Target mean nearest-neighbour distance for GaIn3Te2S2 (P3m1): scan of biaxial strain in the (0001) plane

Which biaxial strain in the (0001) plane gives GaIn3Te2S2 (P3m1) a mean nearest-neighbour distance of 2.6976 Å within 0.0010 Å? Runs with optB88-vdW in SIESTA answer this. Calculations can be run at -0.75, 0, +0.75 and +1.5 % and at no other settings.

At 0 %: 2.6939 Å.

As stretching a crystal usually moves its atoms apart, a value that is too low points to +1.5 %. That run gives 2.7069 Å.

By a straight line through the last two runs, the target lies at about +0.43 %. Run at +0.75 %, the nearest available: 2.7004 Å.

The available settings cannot reach 2.6976 Å within tolerance. It falls between the results for the neighbours 0 % and +0.75 %, of which +0.75 % is nearer at 2.7004 Å. Linear interpolation suggests a setting of about +0.43 %.

The runs described above, in order:

| strain (%) | mean nearest-neighbour distance (Å) |
|---|---|
| 0 | 2.6939 |
| 1.5 | 2.7069 |
| 0.75 | 2.7004 |